### Locating a crystal with a set maximum zone-centre phonon frequency without LO shift among crystals of space group C2/m that contain bismuth

Of 8 crystals of space group C2/m that contain bismuth, which reaches a maximum zone-centre phonon frequency without LO shift of 138 cm⁻¹, within 4 cm⁻¹? Calculations with PET-OMat-S in UPET 0.3.1 answer this, one candidate at a time.

Earlier calculations give the bulk modulus for each candidate, as follows.

| candidate | bulk modulus (GPa) |
|---|---|
| TaPb2BiO6 | 117.70 |
| Tl2BiSbTe4 | 27.33 |
| LiTl2Bi3Se6 | 33.95 |
| In2Ag3Bi2 | 50.50 |
| GeBiSbTe4 | 30.67 |
| Na2BiSbTe4 | 26.88 |
| K2BiSbS4 | 38.55 |
| K2BiSbTe4 | 24.75 |

The choice is guided by earlier results for crystals of space group C2/m that contain bismuth: a higher bulk modulus usually comes with a higher maximum zone-centre phonon frequency without LO shift.

Na2BiSbTe4 is calculated first and gives 146 cm⁻¹. The value lies above the target, so K2BiSbTe4 is chosen for its lower bulk modulus, 24.75 GPa. It yields 139 cm⁻¹. The result is within the tolerance. This crystal is the one sought, found after two runs.